We want to know at what biaxial strain in the (100) plane the energy above the undeformed crystal of KNaZrN2 (P-4m2) comes to 1.2 meV/atom, give or take 0.1 meV/atom. To find out, we run PBEsol in Quantum ESPRESSO. The available settings are -2, -1, +1 and +2 %. Nothing in between can be computed.

The first setting is +1 %, which gives -0.1 meV/atom. Since the value is too low and one run gives no direction, we try -1 % next, which gives 0.2 meV/atom.

Still short of the target, though moving the right way. At -2 %, further along, the result is 1.2 meV/atom. The result lies within the tolerance, which completes the search.

To keep track of what was done, the runs are summarised here in the order they were made.

| strain (%) | energy above the undeformed crystal (meV/atom) |
|---|---|
| 1 | -0.1 |
| -1 | 0.2 |
| -2 | 1.2 |